For TaC (rock salt), I searched for the share of Ta replaced by Hf that brings the lattice parameter a to 4.60 Å ± 0.01 Å. All runs used PBE in ABINIT 10.8.3. My runs are restricted to a fixed set of settings, namely 0, 25, 50, 75 and 100 %.

Starting point: 25 %, result 4.51 Å. With the value too low and only one run done, I chose 50 % as a probe. It gave 4.56 Å. From a straight line through the last two runs I expected the target near 70 %. The run at 75 %, the nearest setting, gave 4.60 Å. The result lies within the tolerance of the target, so no further runs are needed.

The table below lists all runs described above in the order in which I made them.

| share replaced (%) | a (Å) |
|---|---|
| 25 | 4.51 |
| 50 | 4.56 |
| 75 | 4.60 |